For CoNi2PdSi8 (Cm), the pressure is sought at which the lattice parameter c equals 6.654 Å to within 0.004 Å. The runs were made in VASP with PBEsol. Only the settings 0, 1.5, 3 and 6 GPa are available for the runs.

A first run was made at 0 GPa, giving 6.694 Å. Because pressure usually shortens the lattice parameters, a value that is too high indicates on which side the next setting should lie. The run is therefore made with 3 GPa. It gives 6.654 Å. As the target is reached within the tolerance, the search is stopped. Two runs were made in all.